The goal is a crystal with a density of 5.52 g/cm³. A deviation of up to 0.10 g/cm³ is accepted. There are 9 crystals that contain gallium to choose from. We calculate them one by one with r2SCAN in the unnamed plane-wave code.

The table below gives the known mean atomic mass of each candidate.

\begin{tabular}{lr}
\hline
candidate & mean atomic mass (u) \\
\hline
YGa3N4 (Cmmm) & 44.26 \\
ScGaInN3 (C2/c) & 45.25 \\
Ga2O3 (P-4m2) & 37.49 \\
YV2GaO8 (I-4) & 32.38 \\
GaAuSe2 (I-42d) & 106.16 \\
GaB3P2N2 (Cm) & 24.01 \\
AlGaInP3 (Imm2) & 50.74 \\
AlGa4P4N (R3m) & 44.38 \\
Gd2GaAu2P (P-6m2) & 134.86 \\
\hline
\end{tabular}

Among crystals that contain gallium, earlier results link a higher mean atomic mass to a higher density in most cases. This guides the search.

The search begins with Gd2GaAu2P, which gives a density of 10.54 g/cm³. The result is too high. We turn to a lower mean atomic mass and choose ScGaInN3 (45.25 u). It yields 6.70 g/cm³. This lies above the target. We therefore try GaB3P2N2, whose mean atomic mass is lower, at 24.01 u. Its result is 3.60 g/cm³. A linear estimate from the last two results points to a mean atomic mass near 37.17 u. The closest remaining candidate is Ga2O3 (37.49 u). Its result is 5.56 g/cm³. This meets the target of 5.52 g/cm³, so the search ends here.